# Screening of crystals that contain gallium by band gap

We search 11 crystals that contain gallium for a band gap of 0.74 eV, within 0.04 eV, calculating one candidate at a time with vdW-DF-cx in SIESTA 5.4.2. Before these calculations, all structures had been relaxed with PBEsol.

Each candidate's mean atomic mass is known beforehand and is given here.

```
candidate      structure  mean atomic mass (u)
MgMn2GaNi4          R-3m                    55
AlGaCo2Cu2Ru2       P4mm                    68
GaAgTeSe              Cc                    96
GaInP2              P3m1                    62
Ga2CoO4           spinel                    37
AlGaIn2O6             R3                    42
Al2GaInS6             Cm                    43
Na2GaCoO4           C2/m                    30
GaSbP2              P3m1                    63
Ga2AsP               R3m                    61
YSc2GaN4            C2/m                    38
```

Among crystals that contain gallium, a higher mean atomic mass has mostly gone with a smaller band gap in earlier results, and the search uses this as a guide.

The first candidate is Ga2AsP, with a band gap of 1.12 eV.

The value is too high, so we turn to AlGaCo2Cu2Ru2, whose mean atomic mass is higher at 68 u. Its result is 0.00 eV.

Joining the last two results by a straight line gives about 63 u as the mean atomic mass for the target. GaSbP2, with 63 u, is nearest among those left and gives 0.00 eV.

Being below the target, this calls for a lower mean atomic mass. GaInP2, at 62 u, gives 0.74 eV.

This crystal meets the target of 0.74 eV within the tolerance, and the search stops.